For TeH4C9N2 (C2/m), we vary the biaxial strain in the (001) plane until the volume per atom matches 10.51 Å³ to within 0.03 Å³, calculated with r2SCAN+D3(BJ) in the unnamed code. Calculations are available only at -2, -1, 0, +1 and +2 %.

The search begins at 0 %, with a result of 10.86 Å³. The value obtained so far is too high. It is known that stretching a crystal usually gives it more volume, so the search moves to -1 % and obtains 10.68 Å³. Linear estimation from the two latest runs gives about -1.9 %. The nearest available setting is -2 %, which returns 10.51 Å³. This lies within the tolerance, and the search ends after three runs.